At which biaxial strain in the (001) plane does the mean nearest-neighbour distance of KLaTi2O6 (P4/mmm) come to 2.1027 Å, within 0.0009 Å? PBE calculations in VASP were used to find out. Only the settings -2.4, -1.6, -0.8 and 0 % were available for runs.

At -1.6 %, the initial run yielded 2.1048 Å.

The last result was too high. The next setting, -2.4 %, was chosen on the side indicated by the fact that stretching a crystal usually moves its atoms apart. It gave 2.1001 Å.

Although 2.1027 Å fell between the results for -2.4 % and -1.6 %, neither was within the tolerance, and these two settings were adjacent. The closest run was -1.6 %, which gave 2.1048 Å. By linear interpolation, the target corresponded to about -1.96 %.